# Finding the biaxial strain in the (010) plane that gives NbSb2 (C2/m) a chosen density

Which biaxial strain in the (010) plane gives NbSb2 (C2/m) a density of 8.605 g/cm³, within 0.020 g/cm³? To find out, we calculate the density with PET-OMAD-S in UPET at several settings. The choice is restricted to -3.6, -2.4, -1.2 and 0 %, since these are the only settings at which a run can be made.

We begin at 0 % and obtain 8.395 g/cm³. So far the value is too low. Physics gives a clear hint here: stretching a crystal usually lowers its density. Following that hint, we move to -1.2 % and obtain 8.506 g/cm³. A straight line through the last two runs reaches the target at about -2.3 %. The nearest setting available is -2.4 %, which gives 8.606 g/cm³. The search is finished, since this value is close enough to 8.605 g/cm³. It took three runs.

The following table summarizes each run described so far, keeping the order in which they were made.

| strain (%) | density (g/cm³) |
|---|---|
| 0 | 8.395 |
| -1.2 | 8.506 |
| -2.4 | 8.606 |